Target: a minimum direct gap of 1.490 eV, give or take 0.060 eV. Candidates: 8 crystals that contain gallium. Method: AM05 in VASP, one crystal per run.

For each candidate we already have the mean atomic mass:

```
candidate           mean atomic mass (u)
AlGaBN3 (P3m1)                     24.92
AlGaAu2S4 (I-4)                    77.36
GaPb2SbO6 (P4/mmm)                 70.19
AlGaInP3 (P3m1)                    50.74
GaBAs2 (R3m)                       57.59
ScGaB2N4 (Amm2)                    24.04
Zn2GaIn3O8 (R-3m)                  48.07
Y3GaN4 (P-43m)                     49.06
```

Earlier results on crystals that contain gallium link the two properties. Where the mean atomic mass is higher, the minimum direct gap is mostly smaller, and this guides which candidate to try.

We start with Y3GaN4, which gives 0.415 eV.

Below target. Next is AlGaBN3, with a lower mean atomic mass of 24.92 u. Result: 3.398 eV.

Too high. So next a crystal with a higher mean atomic mass: Zn2GaIn3O8, whose mean atomic mass is 48.07 u. It gives 1.494 eV.

This crystal meets the condition, and the search ends here.